Target density for TaNO (C2/m): scan of biaxial strain in the (001) plane

Which biaxial strain in the (001) plane gives TaNO (C2/m) a density of 8.55 g/cm³ within 0.02 g/cm³? Runs with r2SCAN in VASP 6.6.1 answer this. Of all settings, only -1.6, -0.8, 0, +0.8 and +1.6 % can be used for runs.

Run 1 at 0 %: 8.64 g/cm³. As stretching a crystal usually lowers its density, a value that is too high points to +1.6 %. That run gives 8.44 g/cm³. The last two runs, joined by a straight line, put the target near +0.72 %. At +0.8 %, the closest setting available: 8.54 g/cm³. That matches 8.55 g/cm³ within tolerance, and the search stops here, after three runs.